**Locating the biaxial strain in the (001) plane that yields a desired density for BaSrZr2O6 (P4/mmm)**

Using LAMMPS 22 Jul 2025 with rigid-ion Morse, we search for the biaxial strain in the (001) plane that brings the density of BaSrZr2O6 (P4/mmm) to 5.63 g/cm³ within 0.02 g/cm³. The accessible settings are restricted to -2, -1, 0, +1 and +2 %.

A first calculation at 0 % returns 5.73 g/cm³. The value obtained so far is too high. It is known that stretching a crystal usually lowers its density, so the search moves to +1 % and obtains 5.64 g/cm³. The result is close enough to the target of 5.63 g/cm³, so no further runs are needed.